## Searching crystals of three elements for a target bulk modulus

This section searches 13 crystals of three elements for one whose bulk modulus is 70.6 GPa, within 5.0 GPa. Each candidate is calculated in turn with PET-OMat-S in UPET 0.3.1.

Values of the volume per atom for all candidates come from earlier calculations and are shown here.

| candidate | structure | volume per atom (Å³) |
|---|---|---|
| Ca3SeC | Pm-3m | 24.3 |
| ScAlAs2 | P4/mmm | 20.1 |
| Zn3Te2Se | C222 | 24.8 |
| SiGe5C4 | Cm | 13.5 |
| TaCo2O4 | Imma | 11.6 |
| Cu3Sn2Sb2 | Cm | 20.7 |
| FeAuSi2 | Pmn2_1 | 14.3 |
| ZrHf3N4 | Cmmm | 11.8 |
| MnGa2Cu | P4/mmm | 13.5 |
| Al2FeRh | Heusler | 12.6 |
| TiFe6Si6 | P6/mmm | 12.0 |
| AlIn5N6 | P31m | 15.0 |
| Nb3AlRu2 | P4/mmm | 16.5 |

Since earlier results for crystals of three elements show that those with a larger volume per atom mostly have a lower bulk modulus, the volume per atom of each candidate offered a guide to where its bulk modulus would lie.

1. AlIn5N6 is calculated first. Its bulk modulus is 130.6 GPa.
2. This is above the target, and ScAlAs2 is chosen next for its larger volume per atom of 20.1 Å³. It yields 80.3 GPa.
3. According to a straight line through the last two results, a volume per atom of about 21.1 Å³ should meet the target. The closest of the remaining crystals is Cu3Sn2Sb2, with 20.7 Å³, which gives 68.0 GPa.

With this, the search has found the crystal it was looking for after three runs.